Here is the question. At which biaxial strain in the (001) plane does the volume per atom of PtIrSiGe (Pm) reach 15.82 Å³, within 0.03 Å³? We answer it with PBE calculations in GPAW. There are runs at 0, +1.2, +2.4 and +3.6 %. Those are the only settings we can use.

Start with 0 %. The value comes out at 15.62 Å³. The value came out too low. What we know is that stretching a crystal usually gives it more volume. So +1.2 % is the sensible next step. It gives 15.81 Å³. That is close enough to the target. The search took two runs.